The search covers 12 crystals of space group Cm, with the aim of finding a formation energy of −2.0756 eV/atom (tolerance 0.1000 eV/atom). Candidates were calculated one after another with PBE in CP2K.

Values of the volume per atom from earlier calculations are collected below for all candidates.

```
candidate	volume per atom (Å³)
Ti2CN	9.85
SiSnPbC	23.23
HfCd2SiO6	11.43
HfTi2NbO8	13.34
Al3In3Sb3As2P	29.17
NaLiAlCoO4	9.10
TiReSnTe6	30.42
Si3GeSnC3	14.49
Si6Ge3C	19.18
Si4SN4O	12.73
TaNb3As2P2	16.86
Sc2InBN4	14.35
```

The choice of candidates relied on earlier results for crystals of space group Cm, in which the formation energy is mostly higher where the volume per atom is larger.

The first candidate is TaNb3As2P2, with a formation energy of −0.8282 eV/atom.

Too high. Moving to a smaller volume per atom, the next candidate is NaLiAlCoO4 (9.10 Å³), which yields −1.9859 eV/atom.

The result matches the target of −2.0756 eV/atom within the tolerance, so this is the crystal sought.